Picking out one of the crystals of space group P6_3/mmc that contain carbon by its volume per atom

We have 11 crystals of space group P6_3/mmc that contain carbon and want one whose volume per atom is 12.0 Å³, plus or minus 0.2 Å³. One candidate at a time, we calculate it with PET-OMat-S in UPET.

What we already know for every candidate is the mean atomic mass, listed here.

```
candidate  mean atomic mass (u)
Zr2TiC                     60.6
Na2CO3                     17.7
Ti2TaCrC2                  58.8
AlMo3C2                    56.5
TiC                        29.9
CO2                        14.7
V3AlC2                     34.0
Nb4GeC3                    60.0
Nb2PbC                    101.3
AlMo4C3                    55.9
GaMo2C                     68.4
```

Among crystals of space group P6_3/mmc that contain carbon, a higher mean atomic mass has mostly gone with a larger volume per atom in earlier results, so we can use the mean atomic mass as a guide.

First we calculate GaMo2C. The result is 13.5 Å³. Too high. We go to a lower mean atomic mass and take AlMo4C3, whose mean atomic mass is 55.9 u. That gives 12.0 Å³. Since the result is within the tolerance of the target value, this is the crystal we wanted.